# Which of the crystals that contain tungsten has the wanted elastic constant C12?

The task is to find, among 10 crystals that contain tungsten, a crystal whose elastic constant C12 is 117 GPa to within 7 GPa. I run PBE calculations in CP2K for one candidate after another. Earlier calculations give the volume per atom of each candidate, listed in the table below.

```
candidate,structure,volume per atom (Å³)
NiW,P4/mmm,13.4
W2MoN3,P-6m2,10.3
K2WCl6,Fm-3m,27.7
WS2,Fd-3m,17.7
WGe2,I4/mmm,15.6
WN2,P-6m2,9.6
Cs2WCl6,Fm-3m,33.2
WSe3,P6/mmm,32.9
WAs,I4_1md,16.5
TaRh6W,P4/mmm,14.6
```

Earlier results for crystals that contain tungsten show that those with a larger volume per atom mostly have a lower elastic constant C12. I use this to guide my choice.

I start with WS2, whose elastic constant C12 comes out as 47 GPa. That is too low, so I turn to a crystal with a smaller volume per atom: WN2, whose volume per atom is 9.6 Å³. It gives 180 GPa. The linear estimate from the last two results is a volume per atom of about 13.4 Å³. Among the remaining crystals, NiW with 13.4 Å³ is nearest, and its result is 124 GPa. That matches the target of 117 GPa, and I stop after three runs.